There are 13 carbon-doped crystals to choose from, and the target is a maximum gap near the Fermi level of 1.532 eV, within 0.050 eV. Each candidate gets its own r2SCAN calculation in the unnamed plane-wave code. The table below lists the distance to the site's neighbours of each candidate, taken from earlier calculations.

| candidate | crystal structure | defect | mean distance to neighbours (Å) |
|---|---|---|---|
| CuInS2 | I-42d | C-doped, cell of 32 atoms | 2.036 |
| BAs | zinc blende | C-doped, cell of 54 atoms | 2.072 |
| ScAlGa4N6 | Cm | C-doped, cell of 36 atoms | 2.039 |
| Ga3In4AsP6 | Cm | C-doped, cell of 28 atoms | 2.137 |
| In2Si2O7 | C2/m | C-doped, cell of 44 atoms | 1.801 |
| Al4Ga4As3P5 | Cm | C-doped, cell of 32 atoms | 2.034 |
| YScInN3 | I4mm | C-doped, cell of 30 atoms | 2.384 |
| Al5GaN6 | P3m1 | C-doped, cell of 48 atoms | 1.956 |
| AlGa4InN6 | Cm | C-doped, cell of 36 atoms | 2.001 |
| Y2ScAlN4 | R-3m | C-doped, cell of 32 atoms | 2.333 |
| GaCuSe2 | I-42d | C-doped, cell of 40 atoms | 1.936 |
| SiGe | R-3m | C-doped, cell of 28 atoms | 2.042 |
| Al3GaIn2N6 | P3m1 | C-doped, cell of 36 atoms | 2.014 |

Previous results offer a hint for carbon-doped crystals: where the distance to the site's neighbours is larger, the maximum gap near the Fermi level is mostly smaller.

1. Starting with C-doped ScAlGa4N6, the calculation gives 1.332 eV.
2. Below the target, then. Next in line is C-doped Al3GaIn2N6, chosen for its smaller distance to the site's neighbours of 2.014 Å, and it gives 0.854 eV.
3. With C-doped Al3GaIn2N6, the value drifts away from the target despite the rule of thumb. So distance to the site's neighbours is only part of the picture, and the search carries on. To bring the value up, a crystal with a smaller distance to the site's neighbours is chosen: C-doped Al5GaN6, at 1.956 Å. It gives 3.344 eV.
4. The last two points suggest, along a straight line, a distance to the site's neighbours near 1.998 Å. Among those left, C-doped AlGa4InN6 is closest at 2.001 Å, and its result is 1.525 eV.

This is the crystal the search was looking for, found after four runs.